We determine the biaxial strain in the (0001) plane at which the birefringence of CaPbF4 (R-3m) reaches -0.012 within 0.001, using PBEsol calculations in VASP. The accessible settings are limited to -2, -1, 0, +1 and +2 %.

A first calculation at 0 % returns -0.006.
The value exceeds the target. Since a single run gives no direction, we try +1 % next, obtaining -0.003.
Next comes -2 %, the setting closest to the linear estimate of about -2.0 %. It gives -0.018.
The linear estimate from the last two runs is about -0.8 %. At -1 %, nearest to it, the result is -0.012.
Since this matches the target of -0.012 within the tolerance, no further runs are needed.

Below, the runs appear in the order in which they were made.

| strain (%) | birefringence, extraordinary less ordinary index |
|---|---|
| 0 | -0.006 |
| 1 | -0.003 |
| -2 | -0.018 |
| -1 | -0.012 |